Screen of sheets that contain tellurium by energy above the bulk

The target is an energy above the bulk of 0.38 J/m², with a tolerance of 0.02 J/m², among 15 sheets that contain tellurium. Each candidate is calculated in turn with r2SCAN+D3(BJ) in VASP.

Earlier calculations give the layer spacing for every candidate, as listed here.

<table>
<tr><th>candidate</th><th>form</th><th>layer spacing (Å)</th></tr>
<tr><td>Bi3SbTe6</td><td>2 layers</td><td>10.49</td></tr>
<tr><td>PtTe</td><td>3 layers</td><td>6.74</td></tr>
<tr><td>MoTeS</td><td>2 layers</td><td>6.58</td></tr>
<tr><td>MoTe4Br</td><td>2 layers</td><td>6.66</td></tr>
<tr><td>Bi2Te2Se</td><td>3 layers</td><td>10.30</td></tr>
<tr><td>In4TeSeS2</td><td>2 layers</td><td>8.60</td></tr>
<tr><td>HfTiTe2Se2</td><td>2 layers</td><td>6.49</td></tr>
<tr><td>TaWTe2S2</td><td>2 layers</td><td>6.47</td></tr>
<tr><td>In4Te2SeS</td><td>2 layers</td><td>8.63</td></tr>
<tr><td>BiSb3Te3Se3</td><td>2 layers</td><td>10.13</td></tr>
<tr><td>GaTlTeSe</td><td>2 layers</td><td>8.43</td></tr>
<tr><td>TaTeS</td><td>4 layers</td><td>6.58</td></tr>
<tr><td>HfPt3Te4Se4</td><td>2 layers</td><td>5.92</td></tr>
<tr><td>WTeSe</td><td>3 layers</td><td>6.70</td></tr>
<tr><td>TaIrTe4</td><td>2 layers</td><td>6.76</td></tr>
</table>

Within sheets that contain tellurium, earlier results point to a lower energy above the bulk for those with a larger layer spacing, in most cases. This serves as a guide in the search.

For WTeSe, the first candidate, the result is 0.49 J/m². Since the value is above the target, a candidate with a larger layer spacing is chosen: GaTlTeSe, at 8.43 Å. Its result is 0.36 J/m². The search ends here, since this crystal meets the target of 0.38 J/m².